Picking out one of the crystals of space group P4/mmm by its volume per atom

The task is to pick, from 12 crystals of space group P4/mmm, one with a volume per atom of 12.53 Å³, allowing 0.20 Å³ either way. The volume per atom of each candidate is calculated with PBEsol in CP2K, one at a time.

The mean atomic mass is already known for every candidate and is listed in the table below.

```
candidate   mean atomic mass (u)
Sr2NbPO6                   39.51
Ti2ZnNi                    54.95
BaCaSn2O6                  51.08
Sr2NbSbO6                  48.59
RbMg2TlF6                  45.24
LuBi2IO4                   97.98
HfNbCr2Mo4                 94.90
LaLuGa2O6                  54.93
SrCaZr2O6                  40.61
SrCaGe2O6                  36.90
Sr2NbBiO6                  57.31
Sr2NbAsO6                  43.91
```

Earlier results for crystals of space group P4/mmm show that those with a higher mean atomic mass mostly have a larger volume per atom. We used this to guide our choice of candidates.

1. We begin the search with Ti2ZnNi and obtain a volume per atom of 14.07 Å³.
2. We need to bring the value down, so the next crystal should have a lower mean atomic mass. We pick Sr2NbPO6 (39.51 u) and get 12.64 Å³.

This crystal fulfils the target of 12.53 Å³. It is the one we were looking for, found after two runs.